**The band gap across crystals that contain zinc and the search for a target value**

Using LDA in FLEUR MaX-R8.1, we calculate the band gap of 12 crystals that contain zinc one by one until one reaches 1.346 eV within 0.100 eV. A relaxation with r2SCAN precedes these calculations and fixes the structures. Each candidate comes with a known mean atomic mass, listed below.

| candidate | structure | mean atomic mass (u) |
|---|---|---|
| ZnCdGe2O6 | R3 | 41.90 |
| Zn5CdS6 | P3m1 | 52.64 |
| ZnSiP2 | I-42d | 38.85 |
| Zn3Pt | P-6m2 | 97.81 |
| MgZn3Cl8 | Immm | 42.00 |
| MgZnAsCl | P3m1 | 50.01 |
| ZnBeTe2 | Pmc2_1 | 82.40 |
| CsZnP | P-6m2 | 76.42 |
| Zn2GaIn3O8 | R-3m | 48.07 |
| HfZn2SnO6 | R3 | 52.40 |
| LiZnAuSn | F-43m | 97.00 |
| ZnSe | zinc blende | 72.18 |

The search draws on earlier results for crystals that contain zinc, in which the band gap is mostly smaller where the mean atomic mass is higher.

Our first calculation, on CsZnP, returns 0.513 eV. Since the value lies below the target, we choose a lower mean atomic mass and calculate Zn5CdS6 (52.64 u), which gives 1.377 eV. With this result the search finds its crystal and stops after two runs.